# Band gap screening across crystals of space group P3m1 that contain nitrogen

Among 14 crystals of space group P3m1 that contain nitrogen, a crystal with a band gap of 4.41 eV ± 0.10 eV is sought. Candidates are calculated one by one with G0W0@PBE in VASP 6.6.1. Lattice parameters and atomic positions come from an earlier relaxation with PBEsol. Candidates and their known mean atomic mass:

| candidate | mean atomic mass (u) |
|---|---|
| Sc2AlGaN4 | 30.33 |
| YInN2 | 57.94 |
| AlGa5N6 | 38.30 |
| Al3Ga2InN6 | 34.94 |
| AlGaBN3 | 24.92 |
| Sc2AlInN4 | 35.97 |
| ScB2N3 | 18.10 |
| AlGa2BN4 | 29.16 |
| MgSiSbN | 47.04 |
| Al3GaB2N6 | 21.36 |
| Al3InN4 | 31.47 |
| LaAlInN3 | 53.79 |
| ScAlInN3 | 38.13 |
| ScAl5N6 | 21.99 |

Trend for crystals of space group P3m1 that contain nitrogen from earlier results: higher mean atomic mass, mostly smaller band gap. The search follows this trend.

The first candidate is AlGa5N6. Its band gap comes out as 3.42 eV. The result is too low. AlGa2BN4, with a lower mean atomic mass of 29.16 u, follows and gives 4.43 eV. This crystal satisfies the tolerance for the target value 4.41 eV, which ends the search after two runs.